Solution: choosing the pressure that gives ZnSb (Pbca) its wanted mean nearest-neighbour distance

The task is to find the pressure at which ZnSb (Pbca) has a mean nearest-neighbour distance of 2.539 Å, within 0.005 Å. The runs use PBEsol in VASP. Runs can be done only at 0, 2, 4, 6 and 8 GPa.

Run one is made at 6 GPa and gives 2.562 Å.

The value so far is too high. Since pressure usually brings the atoms closer together, the next setting is 8 GPa, which gives 2.541 Å.

That result is close enough to the target of 2.539 Å, and the search stops after two runs.